# Biaxial strain in the (010) plane required for a given volume per atom of WMo3S8 (Pmm2)

Target: a volume per atom of 17.69 Å³ for WMo3S8 (Pmm2), within 0.07 Å³. Variable: biaxial strain in the (010) plane. Method: PBE+D3(BJ) in VASP. Only the settings -2.4, -1.2, 0, +1.2 and +2.4 % are accessible to the calculations.

The first run, at 0 %, gives 17.31 Å³.

The current value is too low. Since stretching a crystal usually gives it more volume, the next run moves to +2.4 %, which gives 18.00 Å³.

Fitting a straight line to the last two results puts the target near +1.3 %. The run is made at +1.2 %, the nearest available setting, and gives 17.65 Å³.

That lies within the tolerance, so no further run is needed. Total: three runs.